Target surface energy within a set of films that contain zinc

Using PBEsol in VASP, we calculate the surface energy of 13 films that contain zinc one by one until one reaches 0.529 J/m² within 0.070 J/m². The mean nearest-neighbour distance of each candidate is known from earlier calculations:

```
candidate        crystal structure    film  mean nearest-neighbour distance (Å)
Mg3ZnS4(11-20)               P-6m2   8.4 Å                                2.380
ZnSiN2(11-20)                  R3m   7.6 Å                                1.761
Zn3Te2S(11-20)                P3m1   8.3 Å                                2.434
MgZnO2(10-10)                 R-3m   4.3 Å                                1.894
ZnFeNi2(110)                  Pmmm   6.1 Å                                2.424
ZnCdSe2(11-20)                P3m1   8.3 Å                                2.453
ZnInNiBi(11-20)               P3m1   6.4 Å                                2.536
Zn2AgBO4(100)                I-42m   9.5 Å                                1.695
ZnCdSeS(11-20)                 R3m   8.1 Å                                2.362
MgZn2S3(11-20)                 R3m   3.8 Å                                2.262
ZnSnO3(0001)                   R-3  18.7 Å                                2.005
Mg2ZnO3(010)                  Immm   8.5 Å                                2.098
Zn2SeS(11-20)                 P3m1   7.8 Å                                2.303
```

Among films that contain zinc, a larger mean nearest-neighbour distance has mostly gone with a lower surface energy in earlier results, and the choice follows this. The first calculation, for ZnCdSeS(11-20), gives 0.397 J/m². Too low. We move to a smaller mean nearest-neighbour distance and take MgZn2S3(11-20) (2.262 Å), which gives 0.439 J/m². A straight line through the last two results puts the target at a mean nearest-neighbour distance of about 2.048 Å. Of the remaining candidates, ZnSnO3(0001) comes nearest (2.005 Å) and gives 0.474 J/m². This crystal is therefore the one looked for. Search complete after three runs.